Reaching a chosen minimum direct gap in CdS (zinc blende) by adjusting thickness of a film with (110) faces

The question here concerns CdS (zinc blende): what thickness of a film with (110) faces brings its minimum direct gap to 1.82 eV, give or take 0.03 eV? Calculations with PBEsol, carried out in GPAW 26.7.0, provide the answer. The settings available for the runs are limited to 4.2, 6.2, 8.3 and 10.4 Å.

The search opens with a run at 10.4 Å, and the result is 1.57 eV. The first run already used a setting at one end of the available range, and its value came out too low. Only settings on one side of it are therefore left to try, so the search moves on to 8.3 Å, which gives 1.69 eV.

The previous step moved toward the target without reaching it. We therefore continue to 6.2 Å, where the result is 1.80 eV. The run at 6.2 Å gives 1.80 eV, which meets the target of 1.82 eV. In total, three runs were needed.